For WS2 (P6_3/mmc), I need the pressure that brings the band gap to 1.006 eV, within 0.020 eV. The runs use r2SCAN+rVV10 in VASP 6.6.1. Only 0, 2, 4 and 6 GPa can be computed, so I stay with those.

Starting point 4 GPa. Result: 0.890 eV.

Below the target. To find the direction, I add a run at 2 GPa. It gives 0.995 eV.

That is within the tolerance, so I stop here.